Finding a crystal of a chosen band gap among crystals that contain boron

Sought: which of 14 crystals that contain boron has a band gap of 0.892 eV, within 0.100 eV. The band gap is calculated with optB88-vdW in CP2K 2026.2, one candidate at a time.

Each candidate's mean atomic mass is known from the start. The values are as follows.

```
candidate             mean atomic mass (u)
AgBS2 (Pmc2_1)                       45.70
B6Bi (R-3m)                          39.12
AlBAs2 (P-4m2)                       46.91
GaBPN (P-6m2)                        31.38
AlB4N5 (R3m)                         14.03
InBN2 (P-4m2)                        38.41
AlB3Sb2N2 (Pmm2)                     41.37
AlGa2B3As3N3 (P-62m)                 38.80
B2AsP (P-4m2)                        31.88
Sc3TlB (Pm-3m)                       70.01
BN (Fmm2)                            12.41
GaBSb2 (P-4m2)                       81.01
Sc3SnB (Pm-3m)                       52.88
HfB (rock salt)                      94.65
```

Previous results for crystals that contain boron indicate that a higher mean atomic mass mostly comes with a smaller band gap. Candidates were chosen with this in mind. The search starts with AlB4N5, for which a band gap of 3.212 eV is obtained. Too high. Next comes Sc3SnB, whose mean atomic mass is higher (52.88 u). Result: 0.000 eV. A linear estimate from the last two results places the target near a mean atomic mass of 42.09 u. The closest remaining candidate, AlB3Sb2N2 at 41.37 u, gives 0.000 eV. Too low. Next comes GaBPN, whose mean atomic mass is lower (31.38 u). Result: 0.853 eV. This crystal is the one sought, and the search ends.